## Finding the biaxial strain in the (10-10) plane that brings TiMoN2 (P-6m2) to a chosen density

We look for the biaxial strain in the (10-10) plane that brings the density of TiMoN2 (P-6m2) to 7.28 g/cm³, within 0.01 g/cm³, using PET-OMat-S calculations in UPET 0.3.1. We can compute the crystal only at -3, -2, -1 and 0 %.

The first run, at 0 %, gives 7.19 g/cm³. The current value is too low. It is known that stretching a crystal usually lowers its density, so the search shifts to -2 % and finds 7.39 g/cm³. Fitting a straight line to the last two runs, we expect the target at about -0.9 %. The run at -1 %, the nearest setting, returns 7.28 g/cm³. That is within the tolerance, so the search stops here.

Every run mentioned so far appears in the table below, listed in the order it took place.

| strain (%) | density (g/cm³) |
|---|---|
| 0 | 7.19 |
| -2 | 7.39 |
| -1 | 7.28 |